**Volume per atom of crystals that contain silicon and selection of a candidate**

This search concerns 13 crystals that contain silicon, of which one with a volume per atom within 0.600 Å³ of 11.860 Å³ is to be found. Each candidate is evaluated separately in SIESTA with vdW-DF-cx.

Known values of the mean atomic mass for all candidates are given in the following table.

```json
[
  {"candidate": "SiGeO4", "structure": "P2_1/c", "mean atomic mass (u)": 27.45},
  {"candidate": "HfSiC2", "structure": "R3m", "mean atomic mass (u)": 57.65},
  {"candidate": "Co2SiGe", "structure": "P2_1", "mean atomic mass (u)": 54.65},
  {"candidate": "NiPdSi", "structure": "half-Heusler", "mean atomic mass (u)": 64.40},
  {"candidate": "TiSiC2", "structure": "P6_3mc", "mean atomic mass (u)": 24.99},
  {"candidate": "Si6PbC", "structure": "P1", "mean atomic mass (u)": 48.47},
  {"candidate": "SiSn3", "structure": "I-42d", "mean atomic mass (u)": 96.05},
  {"candidate": "TaVSi2Ge2", "structure": "C2", "mean atomic mass (u)": 72.22},
  {"candidate": "ZrTaSi2Ge2", "structure": "C2", "mean atomic mass (u)": 78.93},
  {"candidate": "SiGeSn3", "structure": "R3m", "mean atomic mass (u)": 91.37},
  {"candidate": "HfTaSi2Ge2", "structure": "C2", "mean atomic mass (u)": 93.48},
  {"candidate": "SiC", "structure": "zinc blende", "mean atomic mass (u)": 20.05},
  {"candidate": "HfSiSe", "structure": "P4/nmm", "mean atomic mass (u)": 95.18}
]
```

Earlier results for crystals that contain silicon show that those with a higher mean atomic mass mostly have a larger volume per atom. This is used to guide the choice of candidates. The search begins with SiGeSn3, giving 30.012 Å³. Since the value was above the target, SiC was tried next, with a lower mean atomic mass of 20.05 u. The result was 10.575 Å³. A linear estimate from the last two points places the target near a mean atomic mass of 24.77 u. The closest remaining candidate is TiSiC2, at 24.99 u, which yielded 11.834 Å³. The target of 11.860 Å³ is thereby met within the tolerance, and this crystal is identified as the one sought.